## The share of Pb replaced by Mg at which PbS (rock salt) attains a chosen lattice parameter a

The aim here is to find the share of Pb replaced by Mg at which PbS (rock salt) has a lattice parameter a of 5.48 Å to within 0.04 Å. We address this with r2SCAN in GPAW 26.7.0. Runs are available at 0, 25, 50, 75 and 100 % and at no other settings.

A first run at 0 % returns 5.97 Å.

Because the first run was already at a limit of the range and came out too high, the remaining choices all fall on one side. 25 % was next in line and produced 5.83 Å.

Since the previous step had not gone far enough, we moved further in the same direction, to 75 %, which gives 5.47 Å.

The result falls within the tolerance, so this setting is the one we keep.

An interpolation between the runs places a value of exactly 5.48 Å at roughly 73.6 %.